# Search among point defects in crystals that contain bismuth for a specified defect formation energy

Among 14 point defects in crystals that contain bismuth, a crystal with a defect formation energy of 5.233 eV (tolerance 0.200 eV) is sought. Candidates are calculated one after the other with PBE using VASP. For each candidate, the outward shift of the neighbours from earlier calculations is given in the table below.

| candidate | crystal structure | defect | mean outward shift of neighbours (Å) |
|---|---|---|---|
| Li2NbBiO6 | R3 | Li vacancy (3-fold site), cell of 39 atoms | 0.2 |
| InBi2SbTe6 | – | Bi vacancy (site 1 of 2), sheet, cell of 19 atoms | 0.0 |
| Bi2Sb2Te3Se3 | – | Te-on-Se antisite (next to 1 Bi and 2 Sb), sheet, cell of 20 atoms | 0.0 |
| BiSbO4 | C2/c | Bi-on-Sb antisite, cell of 36 atoms | 0.1 |
| Pt3Bi2S2 | I2_13 | S vacancy, cell of 27 atoms | -0.1 |
| Bi13O20 | I23 | Bi vacancy (4-fold site), cell of 32 atoms | 0.8 |
| Sr4Bi3 | I-43d | Sr vacancy, cell of 27 atoms | -0.1 |
| InBiSe3 | – | Se vacancy (next to 1 Bi and 2 In), sheet, cell of 19 atoms | 0.2 |
| BaHfBiSb | R3m | Sb vacancy, cell of 27 atoms | 0.4 |
| InBiSb2Te6 | Imm2 | Te vacancy (site 6 of 6), cell of 29 atoms | 0.1 |
| Pd2BiSb | P-6m2 | Sb vacancy, cell of 31 atoms | 0.1 |
| BiSbTe2S | – | Te vacancy (next to 1 Bi and 2 Sb), sheet, cell of 19 atoms | -0.2 |
| Ga2InBi3 | P3m1 | Bi vacancy (next to 3 Ga and 1 In), cell of 23 atoms | -0.8 |
| Zr4Co4BiSb3 | P-43m | Zr-on-Co antisite, cell of 24 atoms | 0.1 |

In earlier results for point defects in crystals that contain bismuth, the outward shift of the neighbours and the defect formation energy mostly rise together: a larger outward shift of the neighbours is accompanied by a higher defect formation energy. The choice of candidates follows this trend.

The first candidate is the Bi-on-Sb antisite in BiSbO4, and its defect formation energy comes out as 2.349 eV.

Too low a value calls for a larger outward shift of the neighbours, and the Bi vacancy in Bi13O20, with 0.8 Å, is calculated next, yielding 5.187 eV.

This is the crystal that was sought, and the search ends after two runs.